The question here: at what share of Ga replaced by Al does the mean nearest-neighbour distance of GaCdAsS (R3m) reach 2.414 Å, within 0.001 Å? We answer it with r2SCAN calculations in the unnamed code. Calculations can be done at 0, 25, 50, 75 and 100 % and at no other settings.

The first run, at 75 %, gives 2.404 Å. The value is too low, and one run alone does not show the direction, so we add a run at 25 %. Result: 2.414 Å. That is within the tolerance, so the search ends here after two runs.